PBEsol calculations in CP2K are used to find at which thickness of a film with (100) faces the density of states near the Fermi level of Ti3Al2Ga (C2/m) equals 1.240 states/eV per atom, within 0.040 states/eV per atom. All calculations start from structures relaxed with r2SCAN. Calculations can be carried out only at the following settings: 4.2, 8.4, 12.6 and 16.9 Å.

A first run at 16.9 Å yields 1.025 states/eV per atom. Because the opening run used the extreme setting and fell short of the target, the remaining options all lie on one side of it. Next in line is 8.4 Å, with a result of 1.220 states/eV per atom. This meets the target of 1.240 states/eV per atom within the tolerance, and no further runs are needed after two runs.